# Finding the biaxial strain in the (100) plane that gives In3AsP2 (I-4m2) a target band gap

You vary the biaxial strain in the (100) plane for In3AsP2 (I-4m2) until its band gap comes to 0.56 eV within 0.01 eV. The calculations run in the unnamed code with r2SCAN. Only the settings -1.6, -0.8, 0, +0.8 and +1.6 % are available for runs.

A first calculation at 0 % gives 0.68 eV. The value is above the target. A single run gives no direction, so you try -1.6 % next and get 0.71 eV.

Wrong direction: the next run, at +1.6 %, lies on the other side and gives 0.44 eV. Between 0 % and +1.6 % the value crosses the target, so +0.8 % comes next. It gives 0.56 eV. The value is within the tolerance, and the search ends after four runs.

For reference, the table below repeats each run from this section in the order in which it was performed.

```json
[
  {"strain (%)": 0, "band gap (eV)": 0.68},
  {"strain (%)": -1.6, "band gap (eV)": 0.71},
  {"strain (%)": 1.6, "band gap (eV)": 0.44},
  {"strain (%)": 0.8, "band gap (eV)": 0.56}
]
```